I want to find the biaxial strain in the (0001) plane at which Os (hcp) has a basal-plane Drude plasma energy of 7.938 eV, within 0.040 eV. For this, I run optB86b-vdW calculations in VASP 6.6.1. The set of settings I can compute is fixed to -1.6, -0.8, 0, +0.8 and +1.6 %, and no other setting can be checked.

I begin with a run at -0.8 % and obtain 8.150 eV. This is too high. With only one run, I cannot tell which way to go, so I try -1.6 % next. It gives 8.345 eV. Drawing a straight line through the last two runs puts the target at roughly +0.07 %. I take 0 %, the nearest available, and get 7.954 eV. The result lies within the tolerance. I end the search after three runs.